A wanted Fermi velocity for Ag (fcc): finding the right pressure

Here it is shown how the pressure can be found at which the Fermi velocity of Ag (fcc) equals 14.40 ×10⁵ m/s to within 0.01 ×10⁵ m/s. Each run is a calculation with PBE in Elk 10.4.9. A different method, PBEsol, had been used to relax the crystal structures before these calculations were made. It should be kept in mind that runs are possible at 0, 2, 4 and 6 GPa and at no other settings.

The search is started at 0 GPa, where 14.25 ×10⁵ m/s is obtained.

The first run was made at an end of the range, and the value obtained was too low. Only the settings on one side therefore remain, so 4 GPa is tried next. It gives 14.40 ×10⁵ m/s. The required accuracy has been reached, and the search is finished with two runs.